### Tuning the lattice parameter c of KMg4As2P (P4/mmm) by pressure

Using VASP with PBEsol, we searched for the pressure that brought the lattice parameter c of KMg4As2P (P4/mmm) to 9.928 Å, within a tolerance of 0.030 Å. Only the settings 0, 1, 2, 3 and 4 GPa were available for the calculations.

At 3 GPa, the initial run resulted in 9.678 Å. Because pressure usually shortens the lattice parameters and the last result was too low, the search proceeded to 1 GPa. This run gave 9.947 Å. This met the target of 9.928 Å within the tolerance, completing the search after two runs. Interpolated between the runs, the value of 9.928 Å corresponded to a setting of about 1.14 GPa.